The task is to find the biaxial strain in the (0001) plane at which the in-plane stress of SiC (wurtzite) reaches 11.328 GPa, within 1.000 GPa. Tersoff calculations in LAMMPS provide the answer. The setup permits calculations at -2, -1, +1 and +2 % and at no other settings.

A first calculation at -2 % returns -12.785 GPa. The current result is too low, and more stretching needs more tensile stress. The search therefore tries -1 % next and obtains -6.158 GPa. A straight line through the last two runs reaches the target at about +1.6 %. The nearest available setting is +2 %, which gives 10.957 GPa. This lies within the tolerance around the target of 11.328 GPa, so the search stops after three runs.